# Finding the strain along [1-100] under uniaxial stress at which TaPt2MoSe8 (P-6m2) reaches a given density

In this exercise, the strain along [1-100] under uniaxial stress is varied until the density of TaPt2MoSe8 (P-6m2) equals 8.364 g/cm³ within 0.007 g/cm³. The values are calculated with r2SCAN+rVV10 using VASP. Only the settings -1.6, -0.8, 0, +0.8 and +1.6 % may be used for runs. Intermediate values are not accessible.

At +0.8 %, the initial run gives 8.292 g/cm³.

We know from physics that stretching a crystal usually lowers its density. With the present value too low, the appropriate next setting is -0.8 %, and the calculation there gives 8.360 g/cm³.

The result therefore meets the target within the tolerance. In total, two runs were needed.